**Selection from crystals of space group R-3m on the basis of elastic constant C44**

This memo sets out a search among 10 crystals of space group R-3m for an elastic constant C44 of 98.52 GPa within 4.00 GPa, calculating one candidate at a time with PET-OMat-S+D3(BJ) in UPET 0.3.1.

Values of mean nearest-neighbour distance from earlier calculations are available for all candidates and are given here.

```
candidate    mean nearest-neighbour distance (Å)
MgSnN2                                    2.2270
MgPbN2                                    2.3003
TaVO4                                     2.0795
Cs4ZrHfBr12                               2.9001
Bi2Te3                                    3.1026
Ba2PI                                     3.3068
YInN2                                     2.3775
BaTa2Nb2O11                               1.9369
MgGeN2                                    2.0777
Sc3In2N5                                  2.2682
```

For crystals of space group R-3m, previous results indicate that the elastic constant C44 is mostly lower where the mean nearest-neighbour distance is larger. The choice of the next candidate follows this trend. First candidate: TaVO4, giving an elastic constant C44 of 158.08 GPa. Being too high, this points towards a larger mean nearest-neighbour distance. The candidate Cs4ZrHfBr12, with a mean nearest-neighbour distance of 2.9001 Å, gives 5.24 GPa. The last two results, joined by a straight line, point to a mean nearest-neighbour distance of about 2.3993 Å. YInN2, with 2.3775 Å, is the closest remaining candidate and gives 91.60 GPa. From the last two results, a linear estimate puts the target at a mean nearest-neighbour distance of roughly 2.3356 Å. Among those left, MgPbN2 is nearest with 2.3003 Å. It yielded 80.47 GPa. MgPbN2 departs from the rule of thumb, its result lying further from the target, so the mean nearest-neighbour distance alone is an imperfect guide. Next comes MgSnN2, chosen for its smaller mean nearest-neighbour distance of 2.2270 Å because the last result was too low, and it yields 101.70 GPa. The result lies within tolerance of the target of 98.52 GPa, so the search closes with this crystal.